Runs with PBEsol in VASP 6.6.1 determine at which strain along [001] under uniaxial stress the volume per atom of CoNi3B2 (Fmm2) comes to 8.41 Å³, within 0.01 Å³. The settings open to calculation are -2, -1, 0, +1 and +2 %, and no others.

At 0 % the result is 8.44 Å³. The current value is too high. It is known that stretching a crystal usually gives it more volume. The next setting is therefore -1 %, giving 8.41 Å³. The result is within the tolerance, and the search stops.